# The volume per atom of crystals that contain hafnium and the search for a target value

For 16 crystals that contain hafnium, a volume per atom of 25.50 Å³ is sought, within 0.30 Å³. One candidate at a time is calculated, using PBE+D3(BJ) in VASP.

The mean atomic mass of each candidate is available beforehand. It is shown here.

| candidate | structure | mean atomic mass (u) |
|---|---|---|
| Hf3Te2Se4 | P-3m1 | 123.0 |
| HfTaVSe6 | P3m1 | 98.2 |
| HfSe2 | CdI2 type | 112.1 |
| Hf4Te3SeS4 | Cm | 108.7 |
| ZrHfBr6Cl2 | P1 | 82.0 |
| Hf3V2Se8S2 | P3m1 | 88.9 |
| Hf2Mo2Te3Se5 | P3m1 | 110.5 |
| ZrHfTe3Se | P3m1 | 121.9 |
| HfO2 | P6_3mc | 70.2 |
| HfPtSe4 | P-3m1 | 114.9 |
| HfPt2TeSe3S2 | Cm | 110.8 |
| HfPt2Te6 | C2/m | 148.2 |
| Hf2Te2C | I4/mmm | 124.8 |
| HfTiS4 | P3m1 | 59.1 |
| ZrHfTaNbS8 | P2/m | 66.7 |
| HfSe2 | P6_3mc | 112.1 |

The choice is guided by earlier results for crystals that contain hafnium. In these, a higher mean atomic mass mostly went with a larger volume per atom.

The search begins with HfTiS4. It gives 20.23 Å³. The value is too low. The next candidate, Hf3V2Se8S2, has a higher mean atomic mass (88.9 u). For it, 21.55 Å³ is obtained. Too low a value is found. Next comes HfSe2 (CdI2 type), whose mean atomic mass is higher, at 112.1 u. The result is 24.21 Å³. From a straight line through the last two results, about 123.4 u is expected for the mean atomic mass. Hf3Te2Se4 is nearest among those left, with 123.0 u. It gives 25.58 Å³. This crystal is accordingly the one looked for, and no further crystals are examined.